This section finds the thickness of a film with (10-10) faces giving ZnO (wurtzite) a mean nearest-neighbour distance of 1.949 Å, within 0.003 Å, using PBE calculations in VASP. No runs are provided outside the set 5.7, 8.5, 11.4 and 14.2 Å.

Run 1: 8.5 Å, result 1.929 Å. Too low. To find the direction, the next run is made at 5.7 Å, giving 1.900 Å. Wrong direction. Next run at 14.2 Å, on the opposite side: 1.958 Å. Since the target is bracketed by 8.5 Å and 14.2 Å, 11.4 Å is tried next. It gives 1.947 Å. The result matches 1.949 Å within the tolerance. The search ends after four runs.